Among 13 crystals that contain gallium, one with a band gap of 1.4 eV, within 0.2 eV, is sought. Calculations use r2SCAN in GPAW, one candidate per run. The crystal structures were relaxed beforehand with a different method, PBEsol.

For guidance, the already known mean atomic mass of the candidates is tabulated below.

```
candidate    structure  mean atomic mass (u)
Al3Ga2            Immm                    44
Y2AlGaO6           R-3                    37
AlGa5Bi6          P3m1                   136
AlGa2In2As5         P1                    77
MgGa2O4         spinel                    33
GaCuO2        P6_3/mmc                    41
GaB2P3            P3m1                    31
Al2GaF9          P-3m1                    25
AlGa7Sb8          Pmm2                    93
YAlGa2O6            R3                    35
Ga2AgAuS4       P222_1                    72
Ga3InAs4         P-43m                    78
GaInBi2          P-4m2                   151
```

Guide for crystals that contain gallium: a higher mean atomic mass mostly means a smaller band gap, according to earlier results.

The search starts with MgGa2O4, which gives 4.1 eV.

To bring the value down, a crystal with a higher mean atomic mass is taken: AlGa2In2As5, at 77 u. Its result is 0.9 eV.

Joining the last two results by a straight line gives a mean atomic mass of roughly 70 u for the target. The closest candidate left is Ga2AgAuS4, with 72 u. It gives 0.9 eV.

The result is below the target, so the next candidate has a lower mean atomic mass: Al3Ga2, at 44 u. It gives 0.0 eV.

The rule of thumb fails for Al3Ga2, whose result moved away from the target. The mean atomic mass is not the sole influence. Further candidates follow. To raise the value, a crystal with a lower mean atomic mass is taken: YAlGa2O6, at 35 u. Its result is 4.0 eV.

By a linear estimate from the last two results, the target lies at a mean atomic mass near 41 u. GaCuO2, at 41 u, is the closest remaining candidate and gives 1.3 eV.

This is the crystal sought, and the search ends.